Finding a crystal with a set minimum direct gap among crystals of space group R-3m

I search 10 crystals of space group R-3m for a minimum direct gap of 2.961 eV ± 0.090 eV, calculating one candidate after another with TPSS in VASP. I used structures that had already been relaxed with r2SCAN. Below, I list the known mean atomic mass of every candidate.

| candidate | mean atomic mass (u) |
|---|---|
| MgZnO2 | 30.4 |
| LiTaN2 | 54.0 |
| LiInO2 | 38.4 |
| ZrHfO4 | 55.6 |
| TaAuN2 | 101.5 |
| HfSnO4 | 60.2 |
| TaAgN2 | 79.2 |
| TaCuN2 | 68.1 |
| CuBiS2 | 84.2 |
| GeC | 42.3 |

Among crystals of space group R-3m, a higher mean atomic mass has mostly gone with a smaller minimum direct gap in earlier results. This guides which candidate I try next. I start with TaAgN2, which gives 1.223 eV. That is too low, so I turn to a crystal with a lower mean atomic mass: GeC, at 42.3 u. It gives 1.703 eV. The result is below the target. Next is MgZnO2, whose mean atomic mass is lower at 30.4 u. It gives 3.042 eV. The result is close enough to 2.961 eV. I take this crystal as the answer.